The pressure that brings the lattice parameter a of Zn2Cu4GeSnSe8 (C2) to 7.969 Å ± 0.003 Å is sought, using r2SCAN in VASP. Only the following settings are available for runs: 0, 0.5, 1 and 1.5 GPa.

A first calculation at 1 GPa yields 7.951 Å. The value is too low. Since pressure usually shortens the lattice parameters, the next run uses 0.5 GPa, which gives 7.970 Å. The target is met within the tolerance, which ends the search. Exactly 7.969 Å corresponds to roughly 0.526 GPa, by interpolation between the runs.